**Finding the share of Cl replaced by I that gives Rb2CdCl4 (I4/mmm) a target mean nearest-neighbour distance**

This search looks for the share of Cl replaced by I that brings the mean nearest-neighbour distance of Rb2CdCl4 (I4/mmm) to 3.13 Å, to within 0.02 Å, using PBEsol calculations in VASP. Calculations can be performed at 0, 25, 50, 75 and 100 % only.

At 75 %, the first run yields 3.05 Å.
With one result too low and no direction known, the next run goes to 100 %. It gives 3.12 Å.
The result matches the target 3.13 Å within the tolerance, so no further runs are needed.